# A search among zinc-doped crystals for a prescribed maximum gap near the Fermi level

Using Quantum ESPRESSO at the PBEsol level, we calculate the maximum gap near the Fermi level of 10 zinc-doped crystals one at a time until a value of 2.798 eV, within 0.100 eV, is found.

The table below gives the change in volume per atom of each candidate, taken from previous calculations.

```
candidate  crystal structure                      defect  change in volume (%)
AlGa2As2P              I-4m2  Zn-doped, cell of 30 atoms                 -0.28
La2ScAlO6                R-3  Zn-doped, cell of 40 atoms                  1.28
YAlIn2N4                  Pm  Zn-doped, cell of 32 atoms                 -2.31
GaN                 wurtzite  Zn-doped, cell of 36 atoms                  0.24
BN                  wurtzite  Zn-doped, cell of 36 atoms                  4.38
SrLaGaO4                I4mm  Zn-doped, cell of 35 atoms                  0.28
RbLiSe                P4/nmm  Zn-doped, cell of 24 atoms                  2.19
Sc2CdS4               spinel  Zn-doped, cell of 28 atoms                 -1.92
AlBPN                   P3m1  Zn-doped, cell of 36 atoms                  2.48
AlN                rock salt  Zn-doped, cell of 32 atoms                  1.24
```

For zinc-doped crystals, earlier data suggest that the maximum gap near the Fermi level is mostly larger where the change in volume per atom is larger, which is used to direct the search. The search starts with Zn-doped La2ScAlO6, yielding 4.023 eV. As this exceeds the target, a crystal with a smaller change in volume per atom is chosen next: Zn-doped AlGa2As2P, with -0.28 %, which gives 1.184 eV. A linear estimate from the last two results suggests that the target corresponds to a change in volume per atom near 0.61 %. The nearest remaining candidate is Zn-doped SrLaGaO4, with 0.28 %, which yields 2.729 eV. As this matches the target within the tolerance, the crystal sought has been found and the search terminates.